For Ag2Se (antifluorite), we want an in-plane stress of 0.47 GPa (within 0.03 GPa) and ask which biaxial strain in the (001) plane gives it. Calculations with PBE+D3(BJ) in the unnamed code were used to find out. Our choice was restricted to the settings we could actually run, which were -2.4, -1.2, +1.2 and +2.4 %.

The run at -2.4 % comes out at -0.14 GPa. Our current value is too low. From physics we expect that more stretching needs more tensile stress. Following that, we chose -1.2 %, and it gave -0.05 GPa. The direction was right but the step too short. At +1.2 %, further along, the result is 0.13 GPa. Since the last step helped but did not reach the target, we continued to +2.4 %, which gives 0.47 GPa. This is close enough to 0.47 GPa, and we are done after four runs.